Question: at which strain along [100] under uniaxial stress does the density of AlGaO3 (Cm) reach 4.598 g/cm³, within 0.005 g/cm³? We answer this with PBE calculations in VASP. Runs can be done at 0, +1.5, +3 and +4.5 % and nowhere else. Any answer has to come from one of these settings.

The search begins at 0 %, with a result of 4.658 g/cm³.

The last result is too high. The relevant physics is that stretching a crystal usually lowers its density. +1.5 % lies on the side this suggests. Its result is 4.628 g/cm³.

The last two runs suggest, by a straight line, a setting of about +3.0 %. The closest we can use is +3 %. It gives 4.599 g/cm³.

That is within the tolerance of the target. The search ends here.